The aim is to find the pressure at which Pd3PtSi2Ge2 (Pm) has a lattice parameter c of 6.0880 Å, to within 0.0050 Å. I use PET-OMAD-S in UPET. Available settings: 0, 2, 4 and 6 GPa. Calculations at other settings are not possible.

At 0 GPa, the result is 6.0986 Å. The value so far is too high. Since pressure usually shortens the lattice parameters, I moved to 4 GPa, which gives 6.0543 Å.

With the target between the values at 0 GPa and 4 GPa, I choose 2 GPa next. The result is 6.0756 Å. I stop here without a hit. The target, 6.0880 Å, falls between the results for the adjacent settings 0 GPa and 2 GPa, and neither result is close enough. I record 0 GPa as the closest, with 6.0986 Å, and a linear estimate of about 0.9 GPa for the point where 6.0880 Å would be reached.